For TaSiC2 (P3m1), the pressure that gives a volume per atom of 12.044 Å³, within 0.020 Å³, is sought with PBEsol calculations in VASP. Available settings for runs: 0, 1.5, 3 and 6 GPa, and none in between.

The first run, at 3 GPa, gives 11.994 Å³. It is known that pressure lowers the volume per atom. With the current value too low, the next setting is 1.5 GPa, giving 12.076 Å³. The target of 12.044 Å³ lies between the results for 1.5 GPa and 3 GPa, the two neighbouring settings, and is matched by neither within tolerance, so no setting is found. 1.5 GPa is closest, with 12.076 Å³. A linear estimate between them gives about 2.1 GPa.